We want the product of resistivity and mean free path of YS (rock salt) to come to 9.82 ×10⁻¹⁶ Ω m², within 0.03 ×10⁻¹⁶ Ω m², and ask which biaxial strain in the (001) plane achieves this. The answer comes from PBEsol calculations in the unnamed code. The choice is restricted to -1.6, -0.8, 0, +0.8 and +1.6 %, since these are the only settings at which a run can be made.

The first run, at 0 %, gives 9.73 ×10⁻¹⁶ Ω m².

The value is too low, but from one run we cannot tell the direction. So we try +0.8 %, which gives 9.81 ×10⁻¹⁶ Ω m².

We have our answer: +0.8 %, giving 9.81 ×10⁻¹⁶ Ω m². It took two runs to get there.